### Locating the pressure at which KHf2BiO6 (Pmm2) reaches a set mean nearest-neighbour distance

Using GPAW with PBEsol, we vary the pressure for KHf2BiO6 (Pmm2) until its mean nearest-neighbour distance comes to 2.126 Å, within 0.002 Å. We can run the calculation at 0, 2.5, 5, 7.5 and 10 GPa, but not at any other setting.

The first run, at 0 GPa, gives 2.144 Å. So far the result is too high. It is known that pressure usually brings the atoms closer together. This points to 5 GPa as the next setting, which yields 2.127 Å. The result is close enough to 2.126 Å, and no further runs are needed.